In this example, the biaxial strain in the (11-20) plane is sought at which the mean nearest-neighbour distance of InGaZnO4 (R3m) reaches 1.9813 Å, within 0.0020 Å. The question is answered by calculations with MACE-MPA-0 in MACE. It should be kept in mind that runs are possible at -3, -2, -1 and 0 % and at no other settings.

A value of 2.0128 Å is found in the first run, which is made at 0 %. So far the result is too high. It is known that stretching a crystal usually moves its atoms apart. Accordingly, -1 % is tried next, and 2.0014 Å is obtained. From the last two runs, a straight line gives about -2.8 % for the target. The closest available setting, -3 %, is chosen, and 1.9809 Å is found. The result is close enough to the target, 1.9813 Å, and no further runs are needed. In total, three runs were made.